Task: find the strain along [110] under uniaxial stress that gives BN (zinc blende) a volume per atom of 5.83 Å³, within 0.01 Å³. The answer comes from PBE+D3(BJ) calculations done in VASP. A run can be set up at -3, -2, -1 and 0 %, but not at any other setting.

The first run, at 0 %, gives 5.87 Å³. So far the result is too high. It is known that stretching a crystal usually gives it more volume. This points to -1 % as the next setting, which gives 5.82 Å³.

This is within the tolerance. The search is complete. Between the runs, the value would be exactly 5.83 Å³ at about -0.80 %, by interpolation.